Target: a lattice parameter a of 4.0554 Å ± 0.0400 Å, sought among 9 crystals of space group R3m that contain phosphorus. Each candidate is a separate PW91 calculation in SIESTA. The table below gives the known mean atomic mass for every candidate.

```
candidate  mean atomic mass (u)
In2SbP                    95.59
InBP2                     46.89
GaBP2                     35.62
In2AsP                    83.88
BaTiPCl                   62.91
In2B3Sb4P                 78.01
B2PN                      16.65
GaInSbP                   84.32
In7Sb4P3                  98.84
```

For crystals of space group R3m that contain phosphorus, earlier results link a higher mean atomic mass to a larger lattice parameter a in most cases, so candidates were chosen with this in mind.

In2SbP is calculated first and gives 4.4700 Å.

The value is above the target, so In2B3Sb4P is chosen for its lower mean atomic mass of 78.01 u. Its result is 3.4382 Å.

Taking the last two results as points on a straight line places the target at a mean atomic mass near 88.53 u. With 84.32 u, GaInSbP is the nearest remaining candidate. It gives 4.3264 Å.

On a linear estimate the target corresponds to a mean atomic mass of about 82.39 u. Among those left, In2AsP lies closest with 83.88 u. Its result is 4.3132 Å.

The search was closed at this point. Its rule, together with the values found so far, narrows the mean atomic mass of the crystal sought to between 78.01 u and 83.88 u. None of the candidates still untried lies within that range, and the closest result remains In2AsP's, at 4.3132 Å.